At which pressure does the density of GeO2 (P3_221) reach 4.487 g/cm³, within 0.030 g/cm³? Calculations with PBEsol in VASP 6.6.1 answer this. The calculations can be done at 0, 1.5, 3 and 4.5 GPa only.

The first run, at 0 GPa, gives 4.253 g/cm³. A value that is too low calls for a change of setting. Since pressure raises the density, the change went toward 1.5 GPa. This gave 4.423 g/cm³. The value moved the right way but has not reached the target. We continue to 3 GPa. It yields 4.576 g/cm³. No setting meets the target of 4.487 g/cm³. It falls between the results for 1.5 GPa and 3 GPa, which are neighbours. Both miss the tolerance. 1.5 GPa comes closest, at 4.423 g/cm³. Linear interpolation places the target near 2.1 GPa.